### Which of the crystals that contain nitrogen has the wanted density

Which of 14 crystals that contain nitrogen has a density of 3.937 g/cm³, within 0.300 g/cm³? We calculate the density one candidate at a time with r2SCAN in the unnamed code. We already have the mean atomic mass for each crystal, listed below.

| candidate | mean atomic mass (u) |
|---|---|
| AlGaPN (Pm) | 35.42 |
| AlIn2N3 (P3m1) | 49.77 |
| ScCN (C2/m) | 23.66 |
| Al2GaIn3N6 (P31m) | 46.02 |
| HfTi3CN3 (P4mm) | 47.02 |
| Y4AlGaN6 (Cm) | 44.70 |
| Y3InN4 (Pm-3m) | 54.70 |
| TaMoN2 (P6_3/mmc) | 76.23 |
| Sc2In2As3N (I4/mmm) | 69.79 |
| TaV2MoCN3 (P3m1) | 54.10 |
| ScAl2InN4 (P3m1) | 33.72 |
| Sc3AlN4 (Amm2) | 27.23 |
| AlB2N3 (R3) | 15.10 |
| ZrHf2C2N (P-3m1) | 81.04 |

For crystals that contain nitrogen, those with a higher mean atomic mass mostly have a higher density. We use this to choose the next candidate.

1. We calculate Y4AlGaN6 first and get 4.840 g/cm³.
2. Above target. AlGaPN has a lower mean atomic mass, 35.42 u, and gives 3.837 g/cm³.

That is the crystal we were after. The search ends.